Problem: 9 crystals that contain oxygen are candidates for a minimum direct gap of 1.50 eV, within 0.08 eV. We calculate them one by one with TPSS in VASP. Structures: relaxed with r2SCAN+rVV10 before the calculations reported here. The candidates, with their known mean atomic mass:

| candidate | mean atomic mass (u) |
|---|---|
| MgCdPb2O4 (P4mm) | 76.9 |
| CrMoO6 (Amm2) | 30.5 |
| Sr2TaBiO6 (Pmm2) | 66.1 |
| ZnCdPb2O4 (P4mm) | 82.0 |
| Ca2TaBiO6 (Pmm2) | 56.6 |
| TaSn2BiO6 (Pmm2) | 72.3 |
| TaPb2BiO6 (Pmm2) | 90.0 |
| MgH2O2 (P-3m1) | 11.7 |
| SnPHO3 (Cc) | 33.1 |

Guide: in earlier results for crystals that contain oxygen, the minimum direct gap is mostly smaller where the mean atomic mass is higher.

1. First, MgCdPb2O4. Its minimum direct gap comes out as 1.66 eV.
2. Since the value is too high, ZnCdPb2O4 follows, its mean atomic mass being higher at 82.0 u. It yields 1.54 eV.

This is the crystal sought, found after two runs.